Target maximum zone-centre phonon frequency without LO shift in crystals of space group P3m1

The question is which of 12 crystals of space group P3m1 reaches a maximum zone-centre phonon frequency without LO shift of 726.0 cm⁻¹, with a tolerance of 20.0 cm⁻¹. Candidates are calculated individually with PET-OMat-S in UPET.

For each candidate, the mean nearest-neighbour distance from earlier calculations is given below.

| candidate | mean nearest-neighbour distance (Å) |
|---|---|
| HfAl2W3C2 | 2.310 |
| YScGaN3 | 2.265 |
| TiTaCo9W | 2.525 |
| Hg8SeS7 | 2.602 |
| MnNiTeSe | 2.617 |
| CuAg2Br2Cl | 2.760 |
| Zn6Te2Se3S | 2.486 |
| MgMnTe2 | 2.770 |
| NiPtRuSi6 | 2.395 |
| In2AuPd2 | 2.723 |
| Mg6Cd2Se3S5 | 2.508 |
| Al3Ga3SbN5 | 2.000 |

The candidates are crystals of space group P3m1. For such crystals of space group P3m1, earlier results link a larger mean nearest-neighbour distance with a lower maximum zone-centre phonon frequency without LO shift in most cases. The choice relies on this link.

The first calculation, for HfAl2W3C2, yields a maximum zone-centre phonon frequency without LO shift of 657.2 cm⁻¹. Below target. Next is YScGaN3, chosen for its smaller mean nearest-neighbour distance (2.265 Å), with the result 598.8 cm⁻¹. Against the trend, YScGaN3 moves the result away from the target. The search continues, with mean nearest-neighbour distance treated as a guide rather than a rule. To bring the value up, Al3Ga3SbN5 is calculated next, with a smaller mean nearest-neighbour distance of 2.000 Å. It yields 737.4 cm⁻¹. The result matches the target of 726.0 cm⁻¹ within the tolerance, so this crystal is the one sought.